The question addressed here was at which biaxial strain in the (0001) plane the volume per atom of ZrSn4S10 (P-3m1) would equal 21.895 Å³ to within 0.040 Å³. It was answered with PBE+D3(BJ) calculations in VASP. The grid of settings comprised -1.6, -0.8, 0, +0.8 and +1.6 % only.

At 0 %, the initial calculation yielded 22.361 Å³. The run so far had given a value that was too high. The next setting, -0.8 %, was taken on the side indicated because stretching a crystal usually gives it more volume. It yielded 22.135 Å³. The straight line through the previous two runs crossed the target at about -1.65 %. At -1.6 %, the setting nearest to this, the value was 21.907 Å³. The value was within the tolerance, and the search was complete after three runs.